A worked example: biaxial strain in the (001) plane and the volume per atom of LiAgSe (P4/nmm)

For LiAgSe (P4/nmm), we look for the biaxial strain in the (001) plane that gives a volume per atom of 17.237 Å³ (within 0.030 Å³). Calculations with PBE+D3(BJ) in SIESTA will tell us. We can only run the calculation at a fixed set of settings. These are -2, -1, 0, +1 and +2 %.

Our starting point is 0 %. There the value is 17.428 Å³. Physics tells us that stretching a crystal usually gives it more volume. The value is too high, so we step to -1 %. The result is 17.238 Å³. The result lies within the tolerance. The search is over after two runs.